The task is to find the shear strain between [001] and [010] at which HfTa (Cmmm) has a Fermi velocity of 3.974 ×10⁵ m/s, to within 0.004 ×10⁵ m/s. The Fermi velocity is calculated with LAK in VASP 6.6.1. The structures used here come from an earlier relaxation with PBE. Only the settings 0, +1.5, +3 and +4.5 % are available for the runs, so the answer has to be one of these.

We start at +1.5 %. The result is 4.030 ×10⁵ m/s. This is too high, and a single run does not show which way to go, so a second run is made at +3 %. It gives 3.993 ×10⁵ m/s. The last step went the right way but not far enough, so the next run is at +4.5 %, further on. It gives 3.972 ×10⁵ m/s. No more runs are needed, since this result is within the tolerance of the target. The exact value of 3.974 ×10⁵ m/s would lie at about +4.36 %, by interpolation between the runs.